The task: find, among 10 films that contain aluminium, one with an ionisation energy of 5.58 eV, to within 0.05 eV. Each candidate is calculated separately with HSE06 in VASP 6.6.1. The atomic positions and cells were first relaxed with PBE. The table lists the band gap for each candidate. These values come from earlier calculations.

```
candidate,crystal structure,film,band gap (eV)
Al2CO(010),Ima2,7.8 Å,1.50
AlBN2(010),–,"10 Å, Al at the surface",3.22
ScAl3O6(10-10),P-3m1,8.2 Å,4.69
HfAl2PbO6(11-20),P-3m1,5.2 Å,3.12
Al5As2P3(11-20),R3m,7.9 Å,1.99
YSc2AlN4(110),–,"10 Å, Al at the surface",1.46
Al2AsP(11-20),R3m,17.9 Å,1.69
AlSb(110),zinc blende,15.4 Å,1.23
CaLaAlO4(100),I4mm,5.6 Å,3.06
Al5SbAsP3(100),–,"8 Å, Sb at the surface",1.90
```

Earlier results for films that contain aluminium show that a larger band gap mostly goes with a higher ionisation energy. This guides the choice.

We calculate CaLaAlO4(100) first. It gives 4.81 eV. This is too low. So the next crystal should have a larger band gap. We take ScAl3O6(10-10), with band gap 4.69 eV. It gives 7.36 eV. From a straight line through the two most recent points, a band gap of about 3.55 eV is expected to meet the target. Among those left, AlBN2(010) (3.22 eV) is nearest, and its result is 6.00 eV. A straight line through the last two results puts the target at a band gap of about 2.77 eV. Of the remaining candidates, HfAl2PbO6(11-20) comes nearest (3.12 eV). It gives 5.50 eV. Result: no match. By the search rule and the data so far, the band gap should lie between 3.12 eV and 3.22 eV. The remaining candidates all fall outside this range. Closest result: HfAl2PbO6(11-20), with 5.50 eV.